Using MACE-MPA-0 in MACE, I searched for the biaxial strain in the (0001) plane at which AlGaIn6N8 (P3m1) has a mean nearest-neighbour distance of 2.040 Å, within 0.002 Å. Only the settings -1.5, 0, +1.5 and +3 % are open to calculation here.

I started at 0 %, which gives 2.028 Å. So far the value is too low. Since stretching a crystal usually moves its atoms apart, I moved to +3 %, which gives 2.053 Å. A straight line through the two latest runs points to about +1.4 %. The nearest available setting is +1.5 %, where I obtained 2.041 Å. I accepted this value, since it lies within the tolerance, and made no further runs.